**Exercise: tuning the volume per atom of SrSnO3 (Imma) through the pressure**

We want the pressure at which SrSnO3 (Imma) has a volume per atom of 12.68 Å³. A deviation of up to 0.04 Å³ is acceptable. The calculations use PET-MAD-S 1.6 in UPET. Runs are possible only at the settings 0, 2.5, 5, 7.5 and 10 GPa.

A first calculation at 10 GPa yields 12.54 Å³. The value so far is too low. We know that pressure lowers the volume per atom. This tells us which side to search. The next setting is 5 GPa, and it gives 12.88 Å³. The linear estimate is 7.9 GPa. Of the available settings, 7.5 GPa is nearest. It yields 12.70 Å³. The tolerance is met. The search took three runs.